Task: among 10 crystals of three elements, find one with a mean nearest-neighbour distance of 1.91 Å, within 0.03 Å. Each candidate is calculated separately with PBEsol in Quantum ESPRESSO. The mean atomic mass of each candidate is already known and is listed below:

```
candidate,mean atomic mass (u)
ZrSiC2 (P6_3mc),35.8
CrNi2S4 (spinel),42.5
Li2InAg (F-43m),59.1
Ta2CdO6 (C2/m),63.4
AlIn5N6 (P3m1),57.1
TaVN (P4/nmm),82.0
LaZnNi (P-62m),87.7
SrCu7O12 (Im-3),36.2
In6As5P (P3m1),91.2
Zn2GeO4 (I-42d),38.2
```

Earlier results for crystals of three elements show that those with a higher mean atomic mass mostly have a larger mean nearest-neighbour distance, and this guides the choice. The search begins with In6As5P, whose mean nearest-neighbour distance is 2.61 Å. With the value above the target, CrNi2S4 is chosen for its lower mean atomic mass of 42.5 u. It yields 2.17 Å. Too high. A lower mean atomic mass is needed, so SrCu7O12 (36.2 u) is next, giving 1.91 Å. This crystal matches the target of 1.91 Å within the tolerance, so it is the one we were looking for.